Finding the strain along [010] under uniaxial stress that gives NaSi2N3 (Cmc2_1) the wanted volume per atom

Question: which strain along [010] under uniaxial stress brings the volume per atom of NaSi2N3 (Cmc2_1) to 10.58 Å³, within 0.01 Å³? We use PBEsol calculations in VASP to find out. The available settings are -2.4, -1.6, -0.8 and 0 %. No other values can be used.

Run 1 is at -1.6 %. We get 10.54 Å³. The value so far is too low. Since stretching a crystal usually gives it more volume, we move to 0 %. It gives 10.63 Å³.

We draw a straight line through the last two results. It meets the target at about -0.89 %. We run at -0.8 %, the closest setting we have, and get 10.58 Å³. That meets the target of 10.58 Å³. No more runs are needed.